Our aim is to find the biaxial strain in the (0001) plane at which Al2SbP (R3m) has a volume per atom of 24.21 Å³, within 0.07 Å³. To this end we carry out a series of r2SCAN+rVV10 calculations in VASP 6.6.1. The only settings at which we can run the calculation are -2, -1, 0, +1 and +2 %.

Starting at −2 %, we obtain 23.85 Å³. So far the result is too low. Physics tells us that stretching a crystal usually gives it more volume, and following that hint we move to −1 %, where the value comes out at 24.22 Å³. That falls within the tolerance, so no further runs are needed, and the search is complete after two runs.